Among 13 crystals that contain calcium, one with a maximum zone-centre phonon frequency without LO shift of 249 cm⁻¹ is wanted. Results within 20 cm⁻¹ count as a match. The maximum zone-centre phonon frequency without LO shift comes from vdW-DF-cx calculations in SIESTA, done for one candidate after another.

We begin with known values. The following table gives the volume per atom of each candidate from earlier calculations.

| candidate | structure | volume per atom (Å³) |
|---|---|---|
| Ca2O | R-3m | 20.901 |
| Ca4Bi2O | I4/mmm | 26.019 |
| CaZnTe2 | R-3m | 27.808 |
| CaBr2 | Pnnm | 32.243 |
| Ca2N | R-3m | 23.017 |
| CaPb3 | Cu3Au type | 29.480 |
| CaZnTeSe | R3m | 31.485 |
| CaAl2S4 | spinel | 21.169 |
| CaCoO2 | P4/mmm | 11.243 |
| Ca2PH | P3m1 | 24.083 |
| SrCaF4 | P4/nmm | 14.945 |
| Ca2P | R-3m | 32.841 |
| BaCaHf2O6 | Amm2 | 14.088 |

The choice of candidate follows earlier results. For crystals that contain calcium, the maximum zone-centre phonon frequency without LO shift mostly falls as the volume per atom rises.

I started with CaAl2S4. The calculation gives 404 cm⁻¹. Since the value is too high, the search moves to a larger volume per atom. The next candidate is Ca4Bi2O, with 26.019 Å³. It gives 332 cm⁻¹. From the last two results, a straight line points to a volume per atom near 31.610 Å³. Among those left, CaZnTeSe has the closest value, 31.485 Å³. The calculation gives 237 cm⁻¹. The target of 249 cm⁻¹ is met within the tolerance. The search over crystals took three runs.